Picking a crystal by density among crystals that contain tantalum

The goal is a density of 7.9 g/cm³, within 0.2 g/cm³. There are 14 crystals that contain tantalum to choose from, and each is calculated with vdW-DF-C09 in SIESTA 5.4.2 only when needed.

The following table gives the mean atomic mass, which is known in advance for all candidates:

| candidate | structure | mean atomic mass (u) |
|---|---|---|
| LiTaO3 | R3c | 47 |
| TaTe4 | P4/mcc | 138 |
| TaS2 | R-3m | 82 |
| Li2TaSbO6 | R3 | 41 |
| TaSbO5 | Pm | 55 |
| TaVN2 | P3m1 | 65 |
| TaAs2 | I4/mmm | 110 |
| TaNbN2 | P-6m2 | 75 |
| TiTa | P-3m1 | 114 |
| TaWTe3S | P3m1 | 130 |
| TaNbW2Se8 | P-6m2 | 106 |
| Sr2HfTaO6 | C2/m | 63 |
| TaSe4 | P4/mcc | 99 |
| TaS4 | P4/mcc | 62 |

In earlier results for crystals that contain tantalum, crystals with a higher mean atomic mass mostly show a higher density. That is the rule used here to select candidates.

We start with TaSbO5. Its density comes out as 6.4 g/cm³.

Since the result is too low, we pick a crystal with a higher mean atomic mass, namely TaNbN2 (75 u), and get 11.7 g/cm³.

Drawing a straight line through the last two results gives a mean atomic mass of about 61 u. The closest remaining candidate is TaS4, at 62 u, which gives 5.7 g/cm³.

From a linear estimate based on the last two results, the target lies near a mean atomic mass of 67 u. We take TaVN2 (65 u) and get 9.3 g/cm³.

That is too high, so the next candidate should have a lower mean atomic mass: Sr2HfTaO6, with 63 u. It gives 7.9 g/cm³.

This crystal matches the target of 7.9 g/cm³ within the tolerance, so it is the one we were looking for.